Using PBEsol in VASP, we calculated the maximum zone-centre phonon frequency without LO shift for one candidate at a time in order to find which of 8 crystals with the Heusler structure that contain arsenic reaches 227.46 cm⁻¹ within 4.00 cm⁻¹.

Below, the candidates are listed together with their previously known mean atomic mass.

```
candidate  mean atomic mass (u)
KNa2As                     40.0
CsNa2As                    63.5
Sr2AuAs                   111.8
NaLi2As                    27.9
Ba2AuAs                   136.6
ZnCo2As                    64.5
Mg2AuAs                    80.1
Ca2AuAs                    88.0
```

In previous work on crystals with the Heusler structure that contain arsenic, crystals with a higher mean atomic mass were found for the most part to have a lower maximum zone-centre phonon frequency without LO shift. This observation informed the order in which candidates were examined. For the first candidate, Ca2AuAs, the calculation gave 194.52 cm⁻¹. The result lies below the target. The next candidate, ZnCo2As, has a lower mean atomic mass (64.5 u) and gave 229.40 cm⁻¹. This crystal thus satisfies the target of 227.46 cm⁻¹ and concludes the search.